Required share of Ag replaced by K for a given lattice parameter a of AgCl (rock salt)

The question is at which share of Ag replaced by K the lattice parameter a of AgCl (rock salt) reaches 5.6339 Å, within 0.0400 Å. I answer it with PBEsol calculations in Quantum ESPRESSO 7.5. My runs are limited to 0, 25, 50, 75 and 100 %.

My first setting was 75 %, which gives 6.0143 Å.

Too high. A single run gives no direction, so I added a run at 50 % and got 5.8031 Å.

A linear estimate from the last two points puts the target near 30 %. I ran the closest setting, 25 %, and got 5.6124 Å.

That meets the target within tolerance. I ended the search after three runs.